Finding the strain along [0001] under uniaxial stress that gives TiCo6SiGe5 (P6mm) a chosen mean nearest-neighbour distance

Our task is to find the strain along [0001] under uniaxial stress at which TiCo6SiGe5 (P6mm) has a mean nearest-neighbour distance of 2.4260 Å, within 0.0020 Å. Calculations with PBEsol, run in VASP, will answer it. The choice is restricted to -0.75, 0, +0.75 and +1.5 %, since these are the only settings at which a run can be made.

The search opens with a run at 0 %, which gives 2.4069 Å. So far the value is too low. Physics gives a clear hint here: stretching a crystal usually moves its atoms apart. Following that hint, we move to +1.5 % and obtain 2.4266 Å. The search is finished, since this value is close enough to 2.4260 Å. It took two runs.